The aim is to find the pressure at which the volume per atom of Mg (hcp) reaches 21.785 Å³, within 0.050 Å³. This is determined by calculations with LAK in VASP. Calculations are available only at the following settings: 0, 0.5, 1 and 2 GPa.

A first calculation at 0 GPa gives 22.308 Å³.

It is known that pressure lowers the volume per atom. As the value was too high, the search moved to 1 GPa, and the result was 21.803 Å³. The deviation from the target is within the tolerance. The search therefore ends.